## Screening crystals of the CdI2 type by elastic constant C12

Out of 11 crystals of the CdI2 type, we want one whose elastic constant C12 comes to 57.71 GPa, with a tolerance of 1.00 GPa. The elastic constant C12 is computed with rVV10 in the unnamed code, one candidate after another. From earlier calculations we already know the volume per atom of every candidate. The values are collected here:

```
candidate  volume per atom (Å³)
SiO2                        9.7
SnSe2                      27.0
PtSe2                      21.8
CoCl2                      20.7
VCl2                       21.7
SiSe2                      22.3
GeSe2                      23.5
HfSe2                      25.8
MnCl2                      22.8
PtS2                       19.1
TaSe2                      22.8
```

Within crystals of the CdI2 type, earlier results link the two properties. Crystals with a larger volume per atom mostly have a lower elastic constant C12, and we pick the next candidate with this in mind.

First we calculate SiO2 and get 115.92 GPa.

Since the result is too high, the next candidate should have a larger volume per atom. We take PtS2 (19.1 Å³) and get 58.20 GPa.

Its value is close enough to 57.71 GPa, which makes it the crystal we wanted. The search took two runs.